Target: a uniaxial stress of 4.801 GPa for Ta3AlC2 (P6_3/mmc), within 0.900 GPa. Variable: strain along [0001] under uniaxial stress. Method: MACE-MPA-0 in MACE 0.3.16. The available settings are limited to -3, -1.5, +1.5 and +3 %.

The search begins at +3 %, with a result of 8.286 GPa.

The last result was too high. Given that more stretching needs more tensile stress, +1.5 % is chosen next. It yields 4.260 GPa.

This meets the target of 4.801 GPa within tolerance, so no further runs are needed.